A target band gap of 1.25 eV for NaRhO2 (R-3m), within 0.01 eV, is approached by varying the biaxial strain in the (0001) plane, with each run computed using WC in SIESTA 5.4.2. The search was confined to the discrete settings -4.5, -3, -1.5 and 0 %.

The search is started at −3 %, where 1.31 eV is obtained. Since the value is too high and its dependence on the setting is not yet known, a run at 0 % is added, giving 1.19 eV. From a straight line through the two most recent results, the target is expected at about −1.5 %. At −1.5 %, the nearest available setting, 1.25 eV is obtained. This result is within the tolerance, so the search was concluded.

The following table gives all runs described above, in the sequence in which they were carried out.

```
strain (%)	band gap (eV)
-3	1.31
0	1.19
-1.5	1.25
```